Runs with PBE in VASP 6.6.1 determine at which shear strain between [001] and [010] the mean nearest-neighbour distance of Zr3HfCu2 (P2/m) comes to 2.8370 Å, within 0.0020 Å. Runs are possible only at the following settings: 0, +1.5, +3 and +4.5 %.

Starting at 0 % gives 2.8441 Å.
Run one, at the limit of the range, gave too high a value, which leaves the settings on one side. Of these, +1.5 % is next and yields 2.8380 Å.
This meets the target within the tolerance. The search ends after two runs.